The task is to find which of 10 crystals that contain mercury has a Young's modulus of 37.1 GPa, within 0.9 GPa. The Young's modulus is calculated for one candidate at a time with PET-OMat-S+D3(BJ) in UPET 0.3.1. Values of mean nearest-neighbour distance for each candidate, from earlier calculations, are listed below.

\begin{tabular}{lr}
\hline
candidate & mean nearest-neighbour distance (Å) \\
\hline
ZnHg2Se3 (I-4m2) & 2.57 \\
Mg5Cd6HgTe6S6 (P31m) & 2.61 \\
CdHg4Te5 (I-4m2) & 2.83 \\
Cu2HgSiTe4 (Aem2) & 2.57 \\
Hg5TeSe2S2 (R3m) & 2.63 \\
CdHg3I8 (P-42m) & 2.83 \\
InAgHg2Te4 (I-42m) & 2.79 \\
Cd2HgTe3 (P3m1) & 2.83 \\
Zn3HgSe4 (Pm) & 2.48 \\
Zn2Hg3Te4Se (Cm) & 2.64 \\
\hline
\end{tabular}

In earlier results for crystals that contain mercury, mean nearest-neighbour distance and Young's modulus mostly change in opposite directions. Candidates are chosen accordingly. The search starts with Zn3HgSe4, which gives 58.2 GPa. The result exceeds the target. The next candidate has a larger mean nearest-neighbour distance: Zn2Hg3Te4Se (2.64 Å), which gives 42.8 GPa. Above target. Next is CdHg4Te5, with a larger mean nearest-neighbour distance (2.83 Å). Result: 37.5 GPa. The result matches the target, which identifies this crystal as the one sought and ends the search.